Screening crystals that contain zirconium for a target formation energy

This search looks for a formation energy of −3.0658 eV/atom, within 0.0800 eV/atom, among 12 crystals that contain zirconium. Each candidate is calculated in turn, using SevenNet-0 in SevenNet 0.13.0. For each candidate, the mean nearest-neighbour distance is known from earlier calculations. The table shows these values.

| candidate | structure | mean nearest-neighbour distance (Å) |
|---|---|---|
| ZrHf3Mo2N6 | R3 | 2.22 |
| Sr2Zr2Se3O3 | Pmmm | 2.48 |
| Ba4ZrTi2SnO12 | Pmm2 | 2.14 |
| BaSrZr2Te6 | P-6m2 | 3.10 |
| Zr4TiN5 | Immm | 2.25 |
| ZrHf2TiSe8 | I-42m | 2.62 |
| Zr3Nb3Hg2 | P321 | 2.78 |
| ZrHf3N4 | Cmmm | 2.26 |
| BaSrZrNbO6 | F-43m | 2.24 |
| CaZr2PbO6 | R3m | 2.12 |
| Sr2ZrTiO6 | P4/mbm | 2.14 |
| Zr2HfNbO8 | Amm2 | 2.07 |

In earlier results for crystals that contain zirconium, the mean nearest-neighbour distance and the formation energy mostly rise together. A larger mean nearest-neighbour distance points to a higher formation energy. This guides the search.

Candidate 1 is ZrHf3N4, with a result of −1.7706 eV/atom.

Above the target, so we move to a smaller mean nearest-neighbour distance. Zr2HfNbO8 has 2.07 Å and gives −3.1166 eV/atom.

This is the crystal the search looked for.